Question: at what biaxial strain in the (0001) plane does the density of NiO (R-3m) reach 6.790 g/cm³, within 0.009 g/cm³? I answered this with PBE calculations in VASP. There are no runs outside -3, -2, -1 and 0 %, so intermediate settings cannot be checked.

At 0 % the result is 6.738 g/cm³. The value so far is too low. Since stretching a crystal usually lowers its density, the next setting to try is -1 %, which gives 6.796 g/cm³. This is on target: 6.796 g/cm³ at -1 %. Total: two runs. Interpolated between the runs, 6.790 g/cm³ exactly corresponds to about -0.90 %.